## A target electron affinity among sheets that contain lead

The search here runs through 9 sheets that contain lead, looking for an electron affinity of 3.18 eV within 0.06 eV. Each candidate is calculated in turn with PBE, using GPAW 26.7.0. As a starting point, here is the mean nearest-neighbour distance of each candidate from earlier calculations.

```
candidate  mean nearest-neighbour distance (Å)
MgPbO2                                  2.1028
Pb4Se3S                                 2.7890
Pb4TeSe3                                2.8628
Pb2SeS                                  2.7555
PbTe                                    3.0181
Pb4SO3                                  2.3940
ZrPb3S8                                 2.6466
PbBrCl                                  2.9796
Pb3Br4Cl2                               2.9952
```

For sheets that contain lead, earlier calculations suggest that the electron affinity is mostly larger when the mean nearest-neighbour distance is larger. The choice of candidates follows that trend. The search starts with Pb3Br4Cl2, which gives 4.27 eV. Above the target, then. Next in line is Pb2SeS, chosen for its smaller mean nearest-neighbour distance of 2.7555 Å, and it gives 3.09 eV. Going by a straight line through the last two results, the target should sit at a mean nearest-neighbour distance of about 2.7738 Å. Next comes Pb4Se3S (2.7890 Å), giving 3.16 eV. That matches the target of 3.18 eV, so this crystal is the one sought.